Which strain along [001] under uniaxial stress gives AgPtMo2 (Pmm2) a transverse strain of -0.475 %, within 0.050 %, is the question here, and calculations with PET-OMAD-S in UPET settle it. Only the settings -2, -1, +1 and +2 % enter the calculations, so the answer must come from among them.

We begin at +1 % and obtain -0.249 %.
The search now has a value that is too high. Because a crystal that is stretched in one direction usually shrinks across it, it turns to +2 %, and this run produces -0.489 %.
This is within the tolerance of the target value, so the search ends.